This memo tracks a search through 11 crystals of space group Pm-3 for a Debye temperature of 306.0 K, within 7.0 K. Each candidate is run separately with PET-MAD-S 1.6 in UPET 0.3.1.

Earlier calculations give the following mean nearest-neighbour distance for each candidate.

```
candidate,mean nearest-neighbour distance (Å)
Nb6AlPb,2.64
Al7Mo,2.54
Nb6SnPb,2.72
Nb6BiSb,2.71
Nb6AlIn,2.66
IrMo7,2.55
AlPtMo6,2.51
AlIrMo6,2.50
AlMo6Ge,2.54
Nb6InPb,2.72
Nb6AlAs,2.66
```

Earlier results for crystals of space group Pm-3 show that a larger mean nearest-neighbour distance mostly goes with a lower Debye temperature. We use that to guide the choice.

For the first candidate, AlPtMo6, the Debye temperature is 464.3 K. The result is above target, so a larger mean nearest-neighbour distance is called for. Nb6AlIn has 2.66 Å and comes out at 303.1 K. The search is done, since this crystal is the match. Total: two runs.